Matching a desired band gap within a set of crystals that contain cadmium

Which of 11 crystals that contain cadmium has a band gap of 1.04 eV, within 0.06 eV? We answer this by calculating candidates one by one with PBE in Quantum ESPRESSO.

For each candidate the mean nearest-neighbour distance is already known from earlier calculations. These values are collected below.

```
candidate,structure,mean nearest-neighbour distance (Å)
ZrHfCd2O6,R3,2.1280
BeCdHgTe3,P3m1,2.6631
Cd2Ni6HgPb3,P-6m2,2.6693
BaCdSb2,I4/mmm,3.1976
Cd3TeS2,I-4m2,2.6351
Mg2ZnCdO4,R3m,2.1747
MgCdSn2O6,Cm,2.0519
Cd4Te3Se,P-43m,2.7758
Al5Cd,P2/m,2.8381
ZnCd2SeS2,Imm2,2.4981
Al2CdTe4,spinel,2.8332
```

For crystals that contain cadmium, a larger mean nearest-neighbour distance mostly goes with a smaller band gap, as earlier results show. We use this to choose among the candidates. The search opens with Cd2Ni6HgPb3, whose band gap is 0.00 eV. That falls short, so a crystal with a smaller mean nearest-neighbour distance is next. For Mg2ZnCdO4, with a mean nearest-neighbour distance of 2.1747 Å, we find 1.38 eV. The value lies above the target, so the next candidate should have a larger mean nearest-neighbour distance. We choose Cd3TeS2 (2.6351 Å) and obtain 0.47 eV. Since the result is too low, we move to ZnCd2SeS2, whose mean nearest-neighbour distance of 2.4981 Å is smaller. Its result is 0.87 eV. A search of this kind can end without a result, and this one did. The rule that steered the search, together with the values already obtained, places the wanted mean nearest-neighbour distance between 2.1747 Å and 2.4981 Å. None of the remaining candidates lies in that interval, and the closest result, 0.87 eV, belonged to ZnCd2SeS2.